Here the biaxial strain in the (111) plane is varied until the mean nearest-neighbour distance of MnIrSb (half-Heusler) lies within 0.0020 Å of 2.5980 Å. Every run uses PBEsol and the program VASP. We are restricted to the settings 0, +0.75, +1.5 and +2.25 %, since runs are possible at these and at no others.

The opening run is made at 0 %, and it returns 2.6111 Å.

The opening run, at an extreme setting, gave too high a value. That leaves settings on a single side. Next is +1.5 %, with a result of 2.5949 Å.

With the target bracketed by 0 % and +1.5 %, the next trial is at +0.75 %, which returns 2.6025 Å.

The target of 2.5980 Å lies between the results for +0.75 % and +1.5 %, which are neighbouring settings, but neither result is within the tolerance. The closer of the two is +1.5 %, with 2.5949 Å. A straight line between the two results reaches the target at about +1.19 %.